The question: at which share of As replaced by P does the lattice parameter a of Al2Ga2InAs5 (Cm) reach 13.07 Å, within 0.03 Å? We answer it with MACE-MPA-0 calculations in MACE 0.3.16. The available settings are 0, 20, 60, 80 and 100 %. No other values can be run.

We start at 0 %. The result is 13.62 Å. The first run used the setting at one end of the range, and its value came out too high. Only settings on one side remain, so 20 % is next. It gives 13.48 Å.

A straight line through the last two runs reaches the target at about 79 %. The nearest available setting is 80 %. It gives 13.19 Å. Right direction, too short a step. Next run: 100 %. Result: 13.09 Å. That is close enough to 13.07 Å. We stop here.